For 9 crystals that contain iron, the aim is to find one with a density of states near the Fermi level of 0.582 states/eV per atom (tolerance 0.010 states/eV per atom). The density of states near the Fermi level was obtained one candidate at a time, using PW91 in GPAW. Geometries were taken from a previous relaxation with PBEsol. Values of mean atomic mass are known in advance for all candidates and are shown below.

```
candidate   structure  mean atomic mass (u)
ScFeGe          P-62m                  57.8
FePt           P4/mmm                 125.5
HfFeGe          P-62m                 102.3
SrCaNbFeO6      F-43m                  37.2
MnFePdSi        F-43m                  61.3
TiFe3O6            R3                  31.1
MnFePd3Pt3       Amm2                 126.9
Zn2FeW         P4/mmm                  92.6
NbMn2FeO6          R3                  35.5
```

Since earlier results for crystals that contain iron show that a higher density of states near the Fermi level is mostly found together with a higher mean atomic mass, the candidates were chosen accordingly. FePt was calculated first and gives 0.622 states/eV per atom. Too high a value is obtained, so the search moves to a lower mean atomic mass. HfFeGe, at 102.3 u, gives 0.576 states/eV per atom. The result lies within tolerance, so this is the crystal being searched for.